The task for HfNF (half-Heusler) is to find the thickness of a film with (110) faces that brings its band gap to 2.76 eV, within 0.02 eV, using PBEsol calculations in the unnamed code. We can run at 5.4, 9.1, 12.7 and 16.3 Å, with nothing in between.

First run at 9.1 Å: 3.13 eV. Above target so far. To find out which way to go, the next run is at 16.3 Å and gives 3.20 eV. The last step moved away from the target, so the search turns to 5.4 Å on the opposite side, with 2.75 eV. This meets the tolerance. Search finished.